We want to know at which biaxial strain in the (0001) plane the density of ZnCdO2 (P3m1) comes to 6.174 g/cm³, allowing 0.008 g/cm³ either way. PBE calculations in GPAW will tell us. Keep in mind that runs exist for -2.25, -1.5, -0.75 and 0 % only.

Our first run is at 0 %. The result is 6.016 g/cm³.

So far the value is too low. Since stretching a crystal usually lowers its density, the next run uses -1.5 %, which gives 6.117 g/cm³.

A linear estimate based on the last two runs points to about -2.35 %. We take the nearest available setting, -2.25 %, which gives 6.171 g/cm³.

The result is within the tolerance, and the search is finished after three runs.